I want the maximum zone-centre vibration frequency of Ga6As5P (Cm) to come to 312.11 cm⁻¹, within 2.00 cm⁻¹, and I search for the share of Ga replaced by In that achieves this with SevenNet-0 calculations in SevenNet 0.13.0. Keep in mind that the calculations cover just 16.7, 50, 83.3 and 100 %. Values in between were not computed.

The first calculation is at 100 %. It gives 280.42 cm⁻¹. Too low on the first run, at a setting that cannot be pushed further: so the remaining candidates all lie on one side. The next run uses 50 % and gives 305.68 cm⁻¹. I keep going the same way, to 16.7 %, since the last step was right but too short. It yields 313.32 cm⁻¹. Close enough: the search finishes here, after three runs in total. By interpolation between runs, the setting for exactly 312.11 cm⁻¹ is about 22.0 %.